At which strain along [001] under uniaxial stress does the transverse strain of Sr3HfTiO7 (I4mm) hit 0.15 %, within 0.03 %? We find out by running PBEsol calculations in VASP. The choice is restricted to the settings we can actually run, which are -1.5, -0.75, +0.75 and +1.5 %.

Starting point: -1.5 %, which gives 0.34 %.

So far the result is too high. We know that a crystal that is stretched in one direction usually shrinks across it, so that points to +0.75 % as the next setting. It gives -0.16 %.

A straight line through the last two runs reaches the target at about -0.65 %. The nearest available setting is -0.75 %, which gives 0.17 %.

Good enough: it is inside the tolerance band around 0.15 %, so no further runs are needed.